**Matching a wanted band gap among crystals of 5 elements**

The task: find, among 8 crystals of 5 elements, a crystal whose band gap comes within 0.200 eV of 7.755 eV. The unnamed code computes one candidate after the other with PBEsol0. Before these calculations, PBEsol relaxes the crystal structures.

We already know the mean atomic mass for all candidates. Here are the values.

| candidate | mean atomic mass (u) |
|---|---|
| BaGaBO3F2 (P-62c) | 38.0 |
| BaInBO3F2 (P-62c) | 43.6 |
| BaAlBO3F2 (P-62c) | 32.6 |
| ScAlGa4In2Se12 (P1) | 76.4 |
| BaSrTiSnO6 (I-4) | 48.8 |
| Sc2AlGaSiO8 (Cm) | 26.4 |
| BaScBO3F2 (P-62c) | 34.9 |
| ZrHf2SnPb4O12 (Amm2) | 79.4 |

In earlier results for crystals of 5 elements, candidates whose mean atomic mass is higher mostly have a band gap that is smaller. This guides which one the search tries. We begin with BaSrTiSnO6, which gives 5.458 eV. Too low. We turn to BaAlBO3F2, whose mean atomic mass is lower at 32.6 u, and obtain 8.976 eV. A linear estimate places the target at a mean atomic mass of about 38.2 u. The candidate nearest to that is BaGaBO3F2, at 38.0 u, and it gives 7.853 eV. The result meets the target of 7.755 eV, so this crystal is the answer.